### Searching crystals of space group R3m for a chosen maximum zone-centre phonon frequency without LO shift

Our goal is a maximum zone-centre phonon frequency without LO shift of 893 cm⁻¹, within 20 cm⁻¹, among 13 crystals of space group R3m. We compute the maximum zone-centre phonon frequency without LO shift of one candidate after another with SevenNet-l3i5 in SevenNet. Below we list the mean atomic mass of the candidates, known beforehand.

| candidate | mean atomic mass (u) |
|---|---|
| Ti4V2MoN7 | 34.8 |
| Cs2SnI3Br3 | 111.7 |
| Si4SnC5 | 29.1 |
| CdHgO2 | 86.2 |
| Y2Sc2AlN5 | 36.5 |
| Ge4Sn5Pb | 109.1 |
| Ge4SeS7 | 49.5 |
| NbSiC2 | 36.3 |
| Zn5Sn2SeS6 | 59.7 |
| BaSrNCl | 68.6 |
| CoNiRu2Si8 | 45.4 |
| AgPd2Sn | 109.9 |
| VWN | 82.9 |

For crystals of space group R3m, earlier results link a higher mean atomic mass to a lower maximum zone-centre phonon frequency without LO shift in most cases. We let this steer the search.

We start with Y2Sc2AlN5, whose maximum zone-centre phonon frequency without LO shift comes out at 673 cm⁻¹.

That is too low, so we turn to a crystal with a lower mean atomic mass: Ti4V2MoN7, with 34.8 u. It gives 648 cm⁻¹.

The value for Ti4V2MoN7 departs from the target, against expectation. We keep in mind that the mean atomic mass is only a guide, and go on. We need a higher value, so we choose Si4SnC5, with a lower mean atomic mass of 29.1 u. Its result is 887 cm⁻¹.

The search ends at Si4SnC5: it gives 887 cm⁻¹, close enough to 893 cm⁻¹.